# Finding a specified formation energy among crystals that contain zirconium

Among 12 crystals that contain zirconium, we seek one whose formation energy equals -1.250 eV/atom within 0.090 eV/atom. The formation energy is computed with SevenNet-0 in SevenNet 0.13.0, for a single candidate per run.

Each candidate is listed below with its mean atomic mass, which is known in advance.

```
candidate          mean atomic mass (u)
ZrHfTaN3 (P3m1)                      82
ZrHfCd2O6 (Fm-3m)                    59
Zr2NbO6 (P-3m1)                      41
Zr2TiNbSi4 (Pm)                      54
Sr2ZrGeS6 (P-3m1)                    53
Zr2TaC (P6_3/mmc)                    94
ZrMo3N4 (P-6m2)                      54
Sr2ZrRuO6 (C2/m)                     46
Zr4C3O (R-3m)                        52
ZrVGe4 (F222)                        72
ZrGeSn2O8 (I-4)                      44
ZrTi2Pb3O9 (Cmmm)                    64
```

The choice is guided by earlier results for crystals that contain zirconium. In those, crystals with a higher mean atomic mass mostly show a higher formation energy.

Run 1: ZrMo3N4, which gives -0.605 eV/atom. We are above the target and go to a lower mean atomic mass: the calculation for ZrGeSn2O8, with a mean atomic mass of 44 u, yields -2.013 eV/atom. That is too low, so a crystal with a higher mean atomic mass is next: Sr2ZrGeS6, with a mean atomic mass of 53 u. It gives -1.307 eV/atom. This value matches the target of -1.250 eV/atom, so the crystal is the one sought, and we stop here.